**Locating the biaxial strain in the (0001) plane at which C (P6_3/mmc) attains a target volume per atom**

The aim is to find the biaxial strain in the (0001) plane that brings the volume per atom of C (P6_3/mmc) to 8.766 Å³ with a tolerance of 0.020 Å³. Calculations are carried out at the r2SCAN+rVV10 level in VASP. No settings other than -1, -0.5, 0, +0.5 and +1 % were included in the calculations.

A first run is performed at 0 % and gives 8.673 Å³. The result to date is too low. It is established that stretching a crystal usually gives it more volume, so the search continues with +1 %, for which a value of 8.868 Å³ is obtained.

A straight line through the last two runs reaches the target at approximately +0.48 %. The nearest available setting, +0.5 %, gives 8.769 Å³. Agreement with 8.766 Å³ is thus achieved within the tolerance, concluding the search after three runs.